Using OFR2 in VASP 6.6.1, we determine the strain along [0001] under uniaxial stress at which ThBi (R-3m) attains a density of states near the Fermi level of 1.02 states/eV per atom, to within 0.01 states/eV per atom. We compute this quantity only at -2, -1, 0, +1 and +2 %.

Starting at -1 %, we obtain a value of 1.15 states/eV per atom. A second run at 0 % gives 1.09 states/eV per atom. It is needed because the first value is too high and one run does not show which way to move. A linear estimate from the last two runs puts the target near +1.2 %, so we run at +1 %, the closest available setting, and obtain 1.05 states/eV per atom. From a linear estimate, the target lies at about +1.8 %. The nearest setting we can use is +2 %, and it yields 1.02 states/eV per atom. With this value inside the tolerance around the target of 1.02 states/eV per atom, the search concludes.